Using PET-MAD-S 1.6 in UPET, we search for the pressure that gives GaSb (zinc blende) a volume per atom of 26.574 Å³, within 0.100 Å³. At settings other than 0, 2, 4, 6 and 8 GPa, no runs could be done.

Starting at 0 GPa gives a value of 28.914 Å³.

Up to this point the value was too high. It is known that pressure lowers the volume per atom, so the search moved to 2 GPa and obtained 27.851 Å³.

A linear estimate based on the last two runs points to about 4.4 GPa. We therefore run at 4 GPa, the closest available setting, and obtain 26.985 Å³.

This moved toward the target without reaching it, so we go further to 6 GPa, which gives 26.255 Å³.

The target of 26.574 Å³ lies between the results for 4 GPa and 6 GPa, which are neighbours among the available settings. Neither result is within the tolerance, so the search found no matching setting. The nearest is 6 GPa at 26.255 Å³, and linear interpolation puts the target at about 5.1 GPa.